A search over the strain along [100] under uniaxial stress for a desired transverse strain in Si8Ge7C (Amm2)

At which strain along [100] under uniaxial stress does the transverse strain of Si8Ge7C (Amm2) come to 0.458 %, within a tolerance of 0.040 %? Calculations with PET-MAD-S 1.6, carried out in UPET, are used to answer this. Runs were possible at -2, -1, +1 and +2 % only, and the discussion below is confined to these settings.

As a starting point, the calculation at −1 % gives 0.218 %.
At −2 %, the calculation gives 0.438 %. This setting was selected because the preceding value was too low and because a crystal that is stretched in one direction usually shrinks across it.
The deviation from the target is within the tolerance. The search is accordingly complete after two runs.